Which of 15 crystals with the half-Heusler structure that contain silicon has a longitudinal speed of sound of 5.143 km/s, within 0.100 km/s? To find out, we calculate the longitudinal speed of sound with PBEsol in VASP 6.6.1 for one candidate after another. We already have the volume per atom of every candidate from earlier calculations. These values are:

```
candidate  volume per atom (Å³)
HfCoSi                     15.6
BaSrSi                     38.4
ZrPtSi                     18.7
HfNiSi                     15.6
CoSiGe                     13.5
HfPdSi                     18.0
LiAlSi                     17.1
IrMoSi                     16.3
KAlSi                      24.7
TiNiSi                     14.0
TaNiSi                     14.7
VNiSi                      13.3
ScAuSi                     19.1
LiInSi                     19.8
NbRuSi                     16.7
```

In earlier results for crystals with the half-Heusler structure that contain silicon, the longitudinal speed of sound was mostly lower when the volume per atom was larger. The next candidate is chosen with this in mind.

First we calculate TaNiSi, which gives 5.530 km/s.

The value is too high, which points to a larger volume per atom. The next choice, NbRuSi at 16.7 Å³, yields 6.089 km/s.

NbRuSi moves the result away from the target, against what its volume per atom would suggest. The search continues with this in mind. Since the result exceeds the target, the next choice is LiInSi, whose volume per atom of 19.8 Å³ is larger. It yields 5.171 km/s.

The search therefore ends with this crystal.